# Choosing the pressure at which TaVO5 (I4mm) attains a required mean nearest-neighbour distance

We want the pressure at which TaVO5 (I4mm) has a mean nearest-neighbour distance of 1.7858 Å, within 0.0010 Å. To find it, runs are made with PET-MAD-S 1.6+D3(BJ) in UPET 0.3.1. A run may be requested at 0, 2, 4 and 6 GPa, but not at any other setting.

We begin at 0 GPa, which gives 1.7936 Å. As things stand the result is too high. We know that pressure usually brings the atoms closer together, and this points towards 2 GPa. That setting gives 1.7852 Å. The result falls within the tolerance, so no further runs are needed. In all, two runs were made.